At what biaxial strain in the (0001) plane does YScInN3 (P3m1) reach a maximum zone-centre phonon frequency without LO shift of 571.7 cm⁻¹, within 3.0 cm⁻¹? I worked it out with PBE calculations in the unnamed plane-wave code. I can only run the calculations at -3, -1.5, 0, +1.5 and +3 %, so the answer has to come from one of those settings.

My first run was at +3 %, which gives 538.9 cm⁻¹. A run at one limit of the range gave a value that is too low. The search can only move inward from there. Next comes 0 %, with a result of 572.6 cm⁻¹. Since this is within the tolerance, I ended the search here.